We screen 11 crystals of space group P6_3mc that contain nitrogen for a formation energy of 0.46 eV/atom, allowing 0.04 eV/atom, with sequential PBEsol calculations in VASP.

The following table collects the volume per atom of each candidate as obtained in earlier calculations.

| candidate | volume per atom (Å³) |
|---|---|
| LiCSN | 20.306 |
| TaNbCN | 10.969 |
| Al2GaN3 | 10.767 |
| LiRuN | 12.361 |
| MoN | 9.838 |
| NaSnN | 17.326 |
| Al5C3N | 11.322 |
| CuCSN | 16.646 |
| Ga2InN3 | 12.696 |
| AuCSN | 20.594 |
| Ga3AsN2 | 14.645 |

We select candidates using earlier results for crystals of space group P6_3mc that contain nitrogen, in which a larger volume per atom mostly accompanies a higher formation energy.

Our first calculation, for LiCSN, gives −0.35 eV/atom.

The value falls short of the target. We therefore choose AuCSN, whose volume per atom is larger at 20.594 Å³, and obtain 0.45 eV/atom.

With this result inside the tolerance, the search identifies this crystal and concludes after two runs.